Which of 10 crystals of space group R3m has an effective hole mass of 1.22 mₑ, within 0.05 mₑ? We calculated the effective hole mass with r2SCAN in VASP, one candidate at a time. These calculations were performed on structures relaxed earlier with rev-vdW-DF2. As a starting point, the table below lists the minimum direct gap of each candidate as obtained in earlier calculations.

```
candidate  minimum direct gap (eV)
GeSb2Te3S                    0.408
GeBi2Te4                     0.421
CdSnS2                       1.018
AlInAsCl                     1.716
ScGeBiTe4                    0.838
LaAgNCl                      2.732
NaPO3                        3.680
SnBiSbTe4                    0.419
ZnSnS2                       1.483
InPO3                        1.588
```

Earlier results for crystals of space group R3m show that those with a larger minimum direct gap mostly have a larger effective hole mass. This trend was used to guide the choice among the candidates.

The calculation for ZnSnS2, taken first, gives 0.66 mₑ.

As the result falls short of the target, we turned to a crystal with a larger minimum direct gap, namely LaAgNCl (2.732 eV), which yields 1.24 mₑ.

As this value matches the target within the tolerance, the search ends with this crystal, after two runs in total.